Runs with rVV10 in the unnamed code determine at which biaxial strain in the (001) plane the density of GeSnSeS (Pm) comes to 5.005 g/cm³, within 0.020 g/cm³. Calculations can be run at -1.5, 0, +1.5 and +3 % only.

At 0 % the result is 4.890 g/cm³. The value so far is too low. Since stretching a crystal usually lowers its density, the next run uses −1.5 %, which gives 5.001 g/cm³. This is within the tolerance. The search is complete after two runs.